Finding a crystal with a chosen mean nearest-neighbour distance among crystals of space group P6_3/mmc

Among 11 crystals of space group P6_3/mmc, one with a mean nearest-neighbour distance of 2.21 Å (tolerance 0.04 Å) is sought. Candidates are calculated one after the other with r2SCAN in VASP 6.6.1.

The mean atomic mass of each candidate is already known and is listed in the following table.

\begin{tabular}{lr}
\hline
candidate & mean atomic mass (u) \\
\hline
InAg2 & 110.19 \\
Cs3AuTe & 144.66 \\
InCo2 & 77.56 \\
SrAl2As2 & 58.29 \\
InCu2 & 80.64 \\
V2AlC & 35.22 \\
HfCr2 & 94.16 \\
ZrC & 51.62 \\
InAu2 & 169.59 \\
SrMg3 & 40.13 \\
HfPd3 & 124.44 \\
\hline
\end{tabular}

Earlier results for crystals of space group P6_3/mmc show that those with a higher mean atomic mass mostly have a larger mean nearest-neighbour distance. This guides the choice of the next candidate.

1. The first candidate is InCu2, and its mean nearest-neighbour distance comes out as 2.58 Å.
2. That is above the target, so we choose SrMg3, whose mean atomic mass of 40.13 u is lower. It gives 3.28 Å.
3. Contrary to the rule of thumb, SrMg3 lies further from the target than before. So the mean atomic mass does not decide alone, and we go on. Since the value is too high, the next candidate is V2AlC, with a lower mean atomic mass of 35.22 u. Its result is 2.19 Å.

Since this is within the tolerance of the target, no further crystals need to be examined.